The question here concerns Ni (fcc): for what biaxial strain in the (110) plane is its magnetocrystalline anisotropy per volume equal to 0.335 MJ/m³, within 0.030 MJ/m³? I address it with LDA, as implemented in GPAW. Calculations are available only at the following settings: 0, +0.5, +1 and +1.5 %.

I started the search at +1.5 %, where the value comes out as 0.423 MJ/m³. I began at one end of the range of settings, and the result there was too high. All remaining candidates lie on the opposite side, so the second run uses +0.5 %. It gives 0.143 MJ/m³. The straight line through the previous two results meets the target near +1.19 %. I chose +1 % as the closest setting and obtained 0.285 MJ/m³. Between +1 % and +1.5 %, which are adjacent among the available settings, the result passes through 0.335 MJ/m³, but neither setting gives a value within the tolerance. I therefore report +1 % as the closest, with 0.285 MJ/m³. Linear interpolation places the target at about +1.18 %.